The search looks among 11 crystals that contain sodium for one with a band gap of 0.803 eV ± 0.200 eV. Candidates are calculated one by one with PBEsol in CP2K. For each candidate, the mean nearest-neighbour distance is known from earlier calculations:

| candidate | mean nearest-neighbour distance (Å) |
|---|---|
| KNaTaNbO6 (F-43m) | 2.141 |
| NaTlF2 (R-3m) | 2.473 |
| NaNbO3 (R-3) | 1.994 |
| NaMgCuTe2 (P-4m2) | 2.818 |
| NaLiTa2S6 (Cmmm) | 2.490 |
| Na6SiTe (Pmmm) | 2.917 |
| RbNaF2 (R-3m) | 2.510 |
| Na3SbTe4 (I-43m) | 2.973 |
| NaHg (Cmcm) | 3.073 |
| NaTa2BiO6 (Fm-3m) | 2.159 |
| NaReO4 (I4_1/amd) | 1.833 |

The search draws on a trend seen earlier for crystals that contain sodium: a larger mean nearest-neighbour distance mostly comes with a smaller band gap.

The first candidate is KNaTaNbO6, with a band gap of 1.758 eV.

Since the value is above the target, the next candidate has a larger mean nearest-neighbour distance: NaTlF2 at 2.473 Å, giving 2.515 eV.

The result for NaTlF2 moved away from the target, against the rule of thumb, so the mean nearest-neighbour distance is not all that counts. The search continues. Since the value is above the target, the next candidate has a larger mean nearest-neighbour distance: Na6SiTe at 2.917 Å, giving 0.000 eV.

Linear estimate from the last two results: a mean nearest-neighbour distance of about 2.775 Å. Nearest remaining candidate: NaMgCuTe2 (2.818 Å). Result: 0.811 eV.

This crystal meets the target of 0.803 eV, and the search stops here.